Objective: find the pressure at which the volume per atom of MgTe (wurtzite) reaches 26.86 Å³ within 0.40 Å³. Each run is a PBE calculation in the unnamed plane-wave code. Runs are available only at the following settings: 0, 3, 9, 10 and 15 GPa.

The initial calculation at 0 GPa yields 34.49 Å³. As pressure lowers the volume per atom, a value that is too high indicates on which side to continue. The next run uses 9 GPa and yields 28.74 Å³.

A straight line through the two most recent results crosses the target at approximately 11.9 GPa. Calculated at 10 GPa: 28.33 Å³. From a linear estimate the target lies at about 13.6 GPa. At 15 GPa, the nearest available setting, the value is 26.60 Å³. This value lies within the tolerance around the target of 26.86 Å³, so the search stops here.